The task is to pick out, among 11 crystals that contain calcium, one with a formation energy of -3.3845 eV/atom, within 0.1000 eV/atom. Each candidate is calculated in turn with r2SCAN in VASP. Previous calculations supply the starting point here, namely the volume per atom of each candidate:

| candidate | volume per atom (Å³) |
|---|---|
| CaPt (P2_13) | 21.83 |
| SrCa2AsN (P4/mmm) | 23.16 |
| CaLaAlO4 (I4mm) | 12.07 |
| BaCaPI (Pmm2) | 46.04 |
| Ca2MgS3 (P-3m1) | 21.21 |
| CaNi2As2 (I4/mmm) | 16.37 |
| SrCaNbGaO6 (I-4) | 11.95 |
| CaAg (Cmcm) | 26.86 |
| CaZnF4 (I4_1/a) | 12.70 |
| CaCrO4 (I4_1/amd) | 13.79 |
| Ba2Ca2BiAsS (I4mm) | 34.46 |

Among crystals that contain calcium, the volume per atom and the formation energy tend to rise together in earlier results, so a larger volume per atom points to a higher formation energy. This helps decide where to look.

The search starts with CaLaAlO4, which gives -3.5349 eV/atom. Since the value is below the target, the search moves to a crystal with a larger volume per atom, namely CaCrO4 (13.79 Å³), which gives -2.4684 eV/atom. Being too high, the result points towards a smaller volume per atom, so CaZnF4 is tried next. Its volume per atom is 12.70 Å³, and it yields -3.4153 eV/atom. With that, the target of -3.3845 eV/atom is met within the tolerance, and the search has found its crystal after three runs.